At which biaxial strain in the (100) plane does the Fermi velocity of ZrTiN2 (P4/mmm) reach 7.27 ×10⁵ m/s, within 0.02 ×10⁵ m/s? Calculations with r2SCAN in the unnamed plane-wave code answer this. Calculations are available only at 0, +0.75, +1.5 and +2.25 %.

At 0 %, the first run gives 7.39 ×10⁵ m/s. At the first setting, which lies at one end of those available, the value is too high. It follows that the next candidate is +1.5 %. This run gives 7.15 ×10⁵ m/s. The last two runs, joined by a straight line, point to about +0.75 %. At +0.75 %, the nearest available setting, the value is 7.28 ×10⁵ m/s. That lies close enough to the target of 7.27 ×10⁵ m/s, and the search stops here.